Candidate selection for a required formation energy among crystals of space group Pnma

We require a crystal, from 13 crystals of space group Pnma, whose formation energy is −1.3281 eV/atom (tolerance 0.2000 eV/atom). Each candidate is calculated in turn with the unnamed plane-wave code at the r2SCAN+rVV10 level.

Previous calculations provide the volume per atom for each candidate, as follows.

| candidate | volume per atom (Å³) |
|---|---|
| NiSn | 16.45 |
| Se2C | 28.60 |
| BaF2 | 17.53 |
| SnTeO4 | 16.81 |
| HfO2 | 9.82 |
| As2Se3 | 24.84 |
| CS2 | 25.47 |
| Ga2Se3 | 25.85 |
| CO2 | 13.53 |
| Te2C | 33.97 |
| Sb2Se3 | 27.79 |
| Sc2Se3 | 20.98 |
| Sr3SiO | 25.34 |

Earlier results for crystals of space group Pnma show that those with a larger volume per atom mostly have a higher formation energy. This guides the choice of candidates. We began with Te2C, which gives 1.1384 eV/atom. The value exceeds the target. We therefore moved to As2Se3, whose volume per atom is smaller at 24.84 Å³, and obtained −0.1033 eV/atom. The straight line through the two latest results meets the target at a volume per atom of about 15.83 Å³. Among the remaining crystals NiSn, with 16.45 Å³, is closest, and its result is −0.1763 eV/atom. Since the value is too high, the search moves to a smaller volume per atom and takes HfO2 (9.82 Å³), which yields −3.7753 eV/atom. From the last two results, a linear estimate puts the target at a volume per atom of roughly 14.33 Å³. Among those left, CO2 is nearest with 13.53 Å³. It yielded −1.3952 eV/atom. That is within tolerance. CO2 gives −1.3952 eV/atom against a target of −1.3281 eV/atom, found in five runs.